### A crystal with a prescribed band gap from among crystals that contain tellurium

Which of 13 crystals that contain tellurium reaches a band gap of 1.93 eV, within 0.08 eV? To answer this, I computed the band gap of one candidate at a time with PBEsol in GPAW. I took the crystal structures from earlier relaxations performed with r2SCAN.

The table below gives the known mean atomic mass of every candidate.

```
candidate   structure  mean atomic mass (u)
MgZnTe2          P3m1                 86.22
YGa3Te4          I422                101.06
LuGa3Te4         I422                111.82
CdHg3Te2S2       Cmm2                129.19
LiAlTe2         I-42d                 72.28
ZnGaInTe4         I-4                108.62
Zn3Te2Se         C222                 88.39
GeSnTeS        P4/mmm                 87.75
GaInTeS2         Imm2                 75.25
In8Te6SeS        Cmm2                112.20
Hg3Te2Se         C222                155.99
Ga4Te2SeS3         Cm                 70.92
Ga2TeSe2       I4_1md                 85.00
```

For crystals that contain tellurium, previous results indicate that the band gap is mostly smaller when the mean atomic mass is higher. This guided my selection. The search opened with CdHg3Te2S2, which yielded 0.00 eV. That is too low. Moving to a lower mean atomic mass, I calculated GaInTeS2, whose mean atomic mass is 75.25 u, and found 1.67 eV. The result lies below the target, which calls for a lower mean atomic mass. I took Ga4Te2SeS3, at 70.92 u, and its calculation gave 1.94 eV. This agrees with 1.93 eV within the tolerance, so no further candidates needed to be examined.